Tuning the effective hole mass of WS2 (R3m) by biaxial strain in the (0001) plane

The effective hole mass of WS2 (R3m) should come to 0.79 mₑ, within 0.02 mₑ. The biaxial strain in the (0001) plane that achieves this is sought with PBE+D3(BJ) in GPAW. At -3.6, -2.4, -1.2 and 0 % a run is possible, and at no other setting.

Run one: 0 %, giving 0.62 mₑ. Run one took an extreme setting and fell short. Settings on one side are all that is left. Trying -1.2 % gives 0.67 mₑ.

A straight line through the last two runs reaches the target near -4.1 %. The nearest available setting is -3.6 %, which gives 0.82 mₑ. Results at -3.6 % and -1.2 % bracket the target. The next run is at -2.4 %, in between, giving 0.74 mₑ. No setting hits the target. -3.6 % and -2.4 % are neighbours, and 0.79 mₑ lies between their results, but neither result is within the tolerance. Closest is -3.6 %, with 0.82 mₑ. A straight line between the two reaches 0.79 mₑ at about -3.2 %.